Calculations with LDA in VASP 6.6.1 were run for BaZrO3 (cubic perovskite) to find the biaxial strain in the (001) plane giving a strain normal to the plane of -0.34 %, within 0.08 %. The available settings were -1.5, -0.75, +0.75 and +1.5 %, and no runs were made at other values.

The search began with a run at -1.5 % and a result of 0.79 %. The next setting followed from physics: a crystal that is stretched in a plane usually gets thinner across it. As the value was too high, we ran +0.75 %, which gave -0.37 %. With this result inside the tolerance, the search was complete after two runs.